Calculations with PBEsol in VASP determine the pressure at which Sr2TiO4 (I4/mmm) has a mean nearest-neighbour distance of 2.0565 Å, to within 0.0030 Å. Runs are available only at 0, 5, 10 and 15 GPa.

The search begins at 0 GPa, with a result of 2.0999 Å.

The value is too high. Since pressure usually brings the atoms closer together, the next setting is 10 GPa, which gives 2.0547 Å. The run at 10 GPa meets the target of 2.0565 Å with 2.0547 Å, after two runs.